Among 10 crystals of space group P3m1 that contain hydrogen, one is sought whose bulk modulus lies within 0.7 GPa of 48.9 GPa. Candidates are calculated one after the other, using PET-OMAD-S in UPET.

The mean nearest-neighbour distances of the candidates come from earlier calculations. They are as follows.

| candidate | mean nearest-neighbour distance (Å) |
|---|---|
| CaAlSiH | 2.089 |
| CaGeBH | 1.723 |
| SrGaSnH | 2.177 |
| BaAlSiH | 2.142 |
| SrAlSnH | 2.189 |
| SrAlSiH | 2.115 |
| SrGaGeH | 2.113 |
| BaGaSnH | 2.203 |
| RbGaSbH | 2.167 |
| CaGaSiH | 2.069 |

Earlier data on crystals of space group P3m1 that contain hydrogen link the mean nearest-neighbour distance to the bulk modulus. A larger mean nearest-neighbour distance there mostly means a lower bulk modulus. This directs the search.

Starting with CaGaSiH gives 55.9 GPa. This is too high. A crystal with a larger mean nearest-neighbour distance is next: BaAlSiH, with 2.142 Å. It gives 49.1 GPa. This crystal is the one sought. The search ends.